**Matching a wanted minimum direct gap within a set of crystals that contain sulfur**

This search looks among 8 crystals that contain sulfur for one with a minimum direct gap of 1.010 eV, within 0.060 eV. Candidates are calculated one by one with GLLB-SC in GPAW 26.7.0. The crystal structures were relaxed beforehand with another method, PBEsol. The following table lists the candidates with their mean atomic mass, known beforehand.

```
candidate,structure,mean atomic mass (u)
Zn3HgSe2S2,Amm2,77.3
ZnCd3Se3S,Cm,83.9
Mg3Cd3TeS5,P3m1,58.2
B2CS,R3m,16.4
Cd6Te3Se2S,P3m1,103.9
Pb4Te3S,Pm,155.5
HfSn3Se2S6,Cm,73.7
ZnCd5S6,R3,68.3
```

Among crystals that contain sulfur, a higher mean atomic mass mostly goes with a smaller minimum direct gap. This follows from earlier results and guides the search.

For ZnCd5S6, the first candidate, the calculated minimum direct gap is 2.583 eV. Too high. A crystal with a higher mean atomic mass is next. Pb4Te3S has 155.5 u and gives 1.003 eV. The value fits the target within the tolerance. The search ends after two runs.